The target was a density of 6.23 g/cm³ for Sn3Te2Se (I4/mmm), within 0.01 g/cm³, reached by varying the strain along [001] under uniaxial stress. The calculations used r2SCAN in VASP. Runs were possible only at 0, +0.5, +1 and +1.5 %.

At +1.5 %, the first run gave 6.15 g/cm³.

The value so far was too low. Since stretching a crystal usually lowers its density, the next run used +1 %, which gave 6.18 g/cm³.

A straight line through the two latest runs gave about +0.17 % for the target, so the next run was at 0 %, the closest available. It gave 6.23 g/cm³.

This was close enough to 6.23 g/cm³ to end the search. In total it took three runs.